Search over biaxial strain in the (100) plane for a target band gap in WMo3Se2S6 (Cm)

Calculations with PBE+D3(BJ) in VASP 6.6.1 were used to determine at which biaxial strain in the (100) plane the band gap of WMo3Se2S6 (Cm) comes to 0.470 eV, within 0.020 eV. Runs are available at 0, +1.5, +3 and +4.5 % and at no other settings, which means the setting in question can only be one of these.

A first calculation at +1.5 % yields 0.655 eV. Being too high, this value calls for a second run to settle the direction, made at 0 % and giving 0.714 eV.

Having gone the wrong way, the search continues on the other side, at +3 %, with a result of 0.478 eV. That is close enough to 0.470 eV to fall within the tolerance, and no further runs were needed.